The aim is to identify which of 15 crystals of space group R-3 has an effective electron mass of 1.86 mₑ, within 0.07 mₑ. The effective electron mass is calculated for one candidate at a time with PBE in CP2K. The band gap of each candidate is known from earlier calculations and is listed below.

```
candidate  band gap (eV)
SiSn3O8             0.63
K6InAuS4            0.85
NaTaO3              4.81
Na2MoSnO6           1.96
CdSnF6              3.80
Na8HfO6             2.47
CdSnO3              0.74
HfAg2MoO6           0.92
La4Hf3O12           4.40
Na6InAuS4           1.04
La4Zr3O12           3.97
AgNbO3              2.28
YScB2O6             4.48
Sc3InO6             3.81
La2SnPbO6           2.56
```

Among crystals of space group R-3, a larger band gap has mostly been found together with a larger effective electron mass in earlier results, and the search is guided accordingly.

Starting with La2SnPbO6, a value of 1.05 mₑ was obtained. To bring the value up, the next pick had a larger band gap. It was YScB2O6, whose band gap was 4.48 eV, and the result was 1.80 mₑ. The value falls within the tolerance, so the search was stopped at this crystal.